### Tuning the maximum atomic spin moment of CoCu2Ag (P3m1) through the thickness of a film with (11-20) faces

For CoCu2Ag (P3m1), the thickness of a film with (11-20) faces is varied until the maximum atomic spin moment reaches 1.769 μB within 0.003 μB. Each run is a PBEsol calculation in VASP. Results are available for 3.9, 5.2, 6.5 and 7.8 Å, and nowhere in between.

The search opens with a run at 6.5 Å, which gives 1.778 μB.

One run cannot show the direction, and this one came out too high. The next run, at 5.2 Å, gives 1.782 μB.

Since the result moved in the wrong direction, 7.8 Å, on the other side, is tried next and gives 1.771 μB.

That result is close enough to 1.769 μB, and the search stops after three runs.

For reference, the runs described above appear in the following table in the sequence in which they were performed.

\begin{tabular}{lr}
\hline
thickness (Å) & max. spin moment of an atom (μB) \\
\hline
6.5 & 1.778 \\
5.2 & 1.782 \\
7.8 & 1.771 \\
\hline
\end{tabular}